At which pressure does the density of MgCdTe2 (P3m1) come to 4.8 g/cm³, within 0.1 g/cm³? This is found out here by a series of calculations with PBEsol, carried out in Quantum ESPRESSO. For this question, the settings at which runs can be carried out are 0, 2, 4 and 8 GPa, and no others.

At 2 GPa, the first run gives 5.0 g/cm³. The result obtained so far is too high. This can be corrected by using the fact that pressure raises the density. On that basis 0 GPa is chosen, giving 4.8 g/cm³. The target is therefore met within the tolerance, and the search ends here after two runs.